We search for the biaxial strain in the (0001) plane that brings the volume per atom of Sc2AlGaO6 (P-6m2) to 10.47 Å³, within 0.02 Å³, using r2SCAN calculations in VASP 6.6.1. Runs can be made at -3.6, -2.4, -1.2 and 0 % and at no other settings.

The first run, at 0 %, gives 10.74 Å³.

The current value is too high, and stretching a crystal usually gives it more volume. The search therefore moves to −2.4 %, which yields 10.46 Å³.

With the target of 10.47 Å³ met within tolerance, no further run is needed. The search took two runs.